# The band gap across crystals that contain magnesium and the search for a target value

Among 15 crystals that contain magnesium, which one reaches a band gap of 4.273 eV, within 0.200 eV? We calculate the band gap with LDA (VWN) in FLEUR MaX-R8.1, candidate by candidate. The crystal structures were relaxed beforehand with PBE. We already know the mean atomic mass of every candidate. It is listed below:

| candidate | mean atomic mass (u) |
|---|---|
| SrMgCl4 (R-3m) | 42.29 |
| Mg5In (P-62m) | 39.39 |
| LiMgCdPd (F-43m) | 62.52 |
| MgPb2F6 (P-3m1) | 61.41 |
| MgMnF4 (Cmmm) | 25.87 |
| Mg2ZrSnO6 (P4/mmm) | 35.45 |
| Mg2SiSnO6 (R3) | 29.14 |
| Y2MgGe2 (P4/mbm) | 69.48 |
| LuMgZn2 (Heusler) | 82.51 |
| MgO (rock salt) | 20.15 |
| Mg2HgSe3 (P-3m1) | 81.02 |
| LuMgHg2 (Heusler) | 150.11 |
| MgZnIn4O8 (F-43m) | 48.35 |
| MgZn3O4 (Amm2) | 35.56 |
| SrMgPt6O8 (Pm-3) | 88.15 |

For crystals that contain magnesium, mean atomic mass and band gap tend to move in opposite directions. A higher mean atomic mass mostly means a smaller band gap. This trend steers the search. We calculate LuMgZn2 first. Its band gap is 0.000 eV. Below the target, so we move to a lower mean atomic mass. MgO (20.15 u) yields 4.364 eV. The target was 4.273 eV. This crystal meets it, so the search stops here.